In this exercise, the density of 8 crystals of space group P31c is calculated candidate by candidate with PET-MAD-S 1.6 in UPET, until one is found at 5.357 g/cm³ within 0.090 g/cm³. The known values of the mean atomic mass for the candidates are given in the following table.

| candidate | mean atomic mass (u) |
|---|---|
| Si3N4 | 20.0 |
| Si3P4 | 29.7 |
| Si3As4 | 54.8 |
| Ge3N4 | 39.1 |
| Ge3P4 | 48.8 |
| Sn3N4 | 58.9 |
| Ge3As4 | 73.9 |
| Ge3Sb4 | 100.7 |

For crystals of space group P31c, earlier results indicate that the density is mostly higher where the mean atomic mass is higher. The choice of candidate is guided accordingly. The first calculation, for Ge3P4, yields a density of 3.686 g/cm³. Since the value is too low, the next candidate should have a higher mean atomic mass. We choose Ge3Sb4 (100.7 u), which gives 5.325 g/cm³. This crystal is therefore the one sought, and the search ends here.